# Selection from crystals that contain hafnium on the basis of formation energy

We require a crystal, from 16 crystals that contain hafnium, whose formation energy is −1.823 eV/atom (tolerance 0.100 eV/atom). Each candidate is calculated in turn with VASP 6.6.1 at the PBE level. Known values of mean atomic mass for the candidates are as follows.

| candidate | structure | mean atomic mass (u) |
|---|---|---|
| HfNbO4 | I4_1/amd | 55.9 |
| HfTi3N4 | Pm-3m | 47.3 |
| Zr4Hf3N7 | C2/m | 71.3 |
| Rb2HfF6 | P-3m1 | 51.5 |
| HfVMoC2 | R3m | 69.9 |
| Hf3W4Si5 | Cm | 117.6 |
| ZrHfNbN3 | P2_1/m | 67.4 |
| HfTi3NbN5 | R3m | 48.5 |
| Ba3Zr2HfO9 | Cmmm | 61.1 |
| ZrHfTi6O16 | P1 | 33.9 |
| ZrHf2SnS8 | C2/m | 68.6 |
| BaZrHfPbO6 | P4mm | 71.0 |
| Hf6Al8Ga8Co7 | Fm-3m | 77.8 |
| Hf3GeSnC3 | P3m1 | 95.4 |
| HfCd2SnO6 | I4/m | 61.8 |
| Hf6Be15Ni8 | Fm-3m | 57.8 |

For crystals that contain hafnium, previous results indicate that the formation energy is mostly higher where the mean atomic mass is higher. The choice of the next candidate follows this trend.

The first candidate is Hf3GeSnC3, with a formation energy of 0.089 eV/atom.

The value exceeds the target. We therefore moved to HfCd2SnO6, whose mean atomic mass is lower at 61.8 u, and obtained −1.882 eV/atom.

The result lies within tolerance of the target of −1.823 eV/atom, so the search closes with this crystal.